Screening of crystals of three elements for a target minimum direct gap

To identify which of 9 crystals of three elements reaches a minimum direct gap of 5.4 eV within 0.2 eV, the minimum direct gap is calculated candidate by candidate with G0W0@PBEsol as implemented in VASP. Prior to these calculations, the structures were relaxed with PBEsol. Each candidate's mean atomic mass, already known, is given in the table below.

```
candidate  structure  mean atomic mass (u)
Al2AsP           R3m                  40.0
GaCuCl4         Cmmm                  45.8
Al3InP4        P-4m2                  40.0
MgBe2N2        P-3m1                  14.1
LiInO2      P6_3/mmc                  38.4
HgSO4          F-43m                  49.4
NaAgBr2       P4/mmm                  72.7
LiPN2          I-42d                  16.5
ScInN2        P4/mmm                  46.9
```

Earlier results indicate that, within crystals of three elements, the minimum direct gap mostly falls as the mean atomic mass rises: those with a higher mean atomic mass have a smaller minimum direct gap. The search was directed on this basis.

The search is begun with Al3InP4, giving 2.2 eV.

The result lies below the target. Accordingly, MgBe2N2, whose mean atomic mass of 14.1 u is lower, is calculated next and gives 6.8 eV.

From a straight line through the last two points, the target is expected near a mean atomic mass of 22.0 u. Among those remaining, LiPN2 (16.5 u) is nearest, and its calculation gives 6.2 eV.

The result lies above the target. Accordingly, LiInO2, whose mean atomic mass of 38.4 u is higher, is calculated next and gives 3.3 eV.

No further crystal was identified. From the results obtained so far and the rule used to guide the search, the desired crystal is expected to have a mean atomic mass between 16.5 u and 38.4 u, yet none of the remaining candidates falls in this interval. The closest value was found for LiPN2, at 6.2 eV.